## Search over thickness of a film with (11-20) faces for the ionisation energy of CdS (NiAs type)

At which thickness of a film with (11-20) faces does the ionisation energy of CdS (NiAs type) reach 6.02 eV, within 0.02 eV? Calculations with PBE in CP2K 2026.2 answer this. Values are available at 3.8, 7.6, 11.5 and 15.3 Å. Other settings have no entries.

At 3.8 Å, the first run gives 6.39 eV.
The first run used a setting at one end of the range. Its result was too high. Only settings on one side are left. The next run uses 7.6 Å and gives 6.27 eV.
The last step helped, but not enough. Next is 15.3 Å. It gives 6.02 eV.
This is close enough to 6.02 eV. The search is complete.